### Search over share of P replaced by As for a set maximum zone-centre vibration frequency of CaAgP (P-62m)

The maximum zone-centre vibration frequency of CaAgP (P-62m) should come to 253.2 cm⁻¹ (tolerance 3.0 cm⁻¹). The share of P replaced by As is varied, and each setting is calculated with PET-MAD-S 1.6 in UPET 0.3.1. The available settings are 0, 33.3, 66.7 and 100 %, and no others can be run.

At 33.3 % the result is 259.3 cm⁻¹. Too high so far, and one run does not show which way to go. A second run at 100 % gives 238.6 cm⁻¹. On a linear estimate the target lies at about 53 %. The closest setting that can be run is 66.7 %: 243.3 cm⁻¹. Result: no setting found. The target, 253.2 cm⁻¹, lies between what 33.3 % and 66.7 % give. These two are neighbours and both fall outside the tolerance. Of the two, 33.3 % is closer, at 259.3 cm⁻¹. A linear estimate places the target near 46 %.

In the order they were carried out, the runs were as follows.

| share replaced (%) | max. vibration at Γ (cm⁻¹) |
|---|---|
| 33.3 | 259.3 |
| 100 | 238.6 |
| 66.7 | 243.3 |